Calculations with MACE-MPA-0 in MACE were used to determine the biaxial strain in the (110) plane at which the mean nearest-neighbour distance of MnCu2SnS4 (I-42m) reaches 2.371 Å, within 0.001 Å. No settings other than 0, +1, +2 and +3 % were considered in the calculations.

A first run is made at 0 %. It gives 2.348 Å. The next run used +2 %, which gave 2.363 Å. This setting was chosen on the side indicated by physics, since stretching a crystal usually moves its atoms apart and the preceding value was too low. The last two runs, joined by a straight line, place the target at about +3.1 %. At +3 %, the nearest setting available, 2.372 Å is obtained. The target 2.371 Å is thereby reached within the tolerance, and no further runs were made.